Which of these 11 crystals that contain magnesium has a band gap of 2.317 eV, within 0.100 eV? We find out by running PBE in Quantum ESPRESSO 7.5 on one candidate at a time.

The table gives the mean atomic mass of each candidate, which we know from the start:

```
candidate   structure  mean atomic mass (u)
Mg2Ag5           C2/m                  84.0
Mg2SeS            R3m                  39.9
Mg2Zn2AgAu      P-6m2                  80.7
MgNb2O6          Cmmm                  34.0
Sr2MgMoO6        I4/m                  39.1
Mg3Cu3As4       P-43m                  56.3
MgTl2N2          R-3m                  92.2
MgMnTe2        Pmn2_1                  83.6
KMgAs          P4/nmm                  46.1
Mg5CdO6          C2/m                  27.5
MgCdSn2O4        P3m1                  54.8
```

Among crystals that contain magnesium, a higher mean atomic mass mostly goes with a smaller band gap, judging by earlier results. That guides our choice here.

We begin with Mg3Cu3As4 and get 0.000 eV. That is too low, so we pick a crystal with a lower mean atomic mass: MgNb2O6, at 34.0 u, which gives 2.306 eV. We hit the target with MgNb2O6, at 2.306 eV, after two runs.